### Finding a crystal with a chosen formation energy among crystals of space group Pnma

Among 11 crystals of space group Pnma, we are looking for one whose formation energy is -1.202 eV/atom, to within 0.080 eV/atom. Each candidate is calculated in turn with rev-vdW-DF2 in VASP.

The following table gives the known mean atomic mass for every candidate.

\begin{tabular}{lr}
\hline
candidate & mean atomic mass (u) \\
\hline
ScHO2 & 19 \\
SnTe & 123 \\
SnCl2 & 63 \\
GeICl & 78 \\
GeS & 52 \\
As2Se3 & 77 \\
SnI2 & 124 \\
In2SeS & 85 \\
HgSe & 140 \\
MnOF & 30 \\
SnBr2 & 93 \\
\hline
\end{tabular}

Earlier results for crystals of space group Pnma show that those with a higher mean atomic mass mostly have a higher formation energy as well. We use this to guide the choice among the candidates. We begin with In2SeS, which gives -0.537 eV/atom. The value lies above the target, so we turn to SnCl2, whose mean atomic mass of 63 u is lower. It comes out at -1.193 eV/atom. With that, this crystal meets the target of -1.202 eV/atom, and no further candidates need checking.